# Search over shear strain between [001] and [100] for a target mean nearest-neighbour distance of Mg2Pb3SeS4 (Imm2)

Runs with PET-OMat-S in UPET 0.3.1 were carried out on Mg2Pb3SeS4 (Imm2) to find the shear strain between [001] and [100] that gives a mean nearest-neighbour distance of 2.698 Å, within 0.001 Å. Runs are possible at 0, +0.75, +1.5 and +2.25 % and at no other settings.

A first run was made at +0.75 %, giving 2.701 Å. This value is too high, and from a single run the direction of the correction cannot be told, so a second run was made at +1.5 %. It gave 2.697 Å. The result lies within the tolerance of the target, and no further runs are made. In total, two runs were required.